Here the task is to find, among 13 crystals that contain rubidium, a crystal whose elastic constant C12 is 52.2 GPa, with a tolerance of 2.0 GPa. Each candidate is calculated separately with PET-MAD-S 1.6, running UPET 0.3.1. Here is the mean nearest-neighbour distance of each candidate, as found in earlier calculations.

```
candidate           mean nearest-neighbour distance (Å)
Rb3BrCl2 (P-6m2)                                 3.3340
Cs3RbF4 (Im-3m)                                  3.1060
Rb2CdPbF6 (P4/mmm)                               2.4253
CsRbMg2F6 (P4/mmm)                               2.2199
Rb4Cd2CS2 (P4/mmm)                               2.9791
Rb2CuBiF6 (P4/mmm)                               2.3529
CsRbInAgF6 (F-43m)                               2.3351
RbWAs2F (P4/mmm)                                 2.5325
Rb2Na2PBr (P4mm)                                 3.0760
RbWP2F (P4/mmm)                                  2.4908
RbCu4Te3 (P4/mmm)                                2.7365
RbNaF2 (P4/mmm)                                  2.6486
RbWN2F (P4/mmm)                                  2.1801
```

Among crystals that contain rubidium, a larger mean nearest-neighbour distance has mostly gone with a lower elastic constant C12 in earlier results, so I let that steer the search.

I start with RbWN2F, whose elastic constant C12 comes out at 84.1 GPa.

That is too high, so I turn to a crystal with a larger mean nearest-neighbour distance: RbWAs2F, at 2.5325 Å. It gives 11.1 GPa.

From a linear estimate based on the last two results, the target should lie near a mean nearest-neighbour distance of 2.3341 Å. The closest remaining candidate is CsRbInAgF6 (2.3351 Å). It gives 34.3 GPa.

Drawing a straight line through the two latest points, I expect the target at a mean nearest-neighbour distance of about 2.1828 Å. I take CsRbMg2F6, at 2.2199 Å, the nearest one left, and obtain 51.8 GPa.

This is close enough to the target of 52.2 GPa, so I stop here with this crystal after four runs.